The question addressed here is which pressure gives TiNbRu2 (Heusler) a maximum zone-centre phonon frequency without LO shift of 240.4 cm⁻¹, with a tolerance of 1.0 cm⁻¹. The answer is obtained from r2SCAN calculations in GPAW 26.7.0. Runs can be carried out at 0, 5, 10 and 15 GPa only.

Starting at 0 GPa, the value obtained is 216.7 cm⁻¹. At the extreme setting used first, the computed value is too low. The remaining settings lie on a single side, and 5 GPa is taken next. It gives 225.1 cm⁻¹. A straight line through the last two runs reaches the target at about 14.1 GPa. The nearest available setting is 15 GPa, which gives 240.4 cm⁻¹. The deviation from 240.4 cm⁻¹ is within the tolerance. The search is therefore complete after three runs.